### Screening crystals of space group R3m that contain iodine for a target elastic constant C33

Here the question is which crystal among 8 crystals of space group R3m that contain iodine reaches an elastic constant C33 of 64.08 GPa, within 1.00 GPa. We calculate the elastic constant C33 candidate by candidate with SevenNet-l3i5+D3(BJ) in SevenNet 0.13.0. The table below lists the volume per atom of every candidate, taken from earlier calculations.

```
candidate   volume per atom (Å³)
Cs2SnI3Cl3                38.389
Zn2PI                     24.707
CsKSI3Br3                 36.134
Cs2GeI3Cl3                36.430
Mg2SbI                    33.254
Cs2HfI3Cl3                38.857
Cs2PbI3Cl3                38.514
Cs2SI3Br3                 38.447
```

Among crystals of space group R3m that contain iodine, earlier results show that the elastic constant C33 is mostly lower when the volume per atom is larger, which gives us a sensible order in which to test the candidates.

Our first choice is Cs2SnI3Cl3. Its elastic constant C33 is 20.47 GPa. Because the value is below the target, we look for a smaller volume per atom and take Mg2SbI (33.254 Å³). Its result is 46.67 GPa. Too low. A crystal with a smaller volume per atom should bring us closer, so we try Zn2PI with 24.707 Å³, which gives 64.00 GPa. With this result the search is over, because this crystal is the one being sought.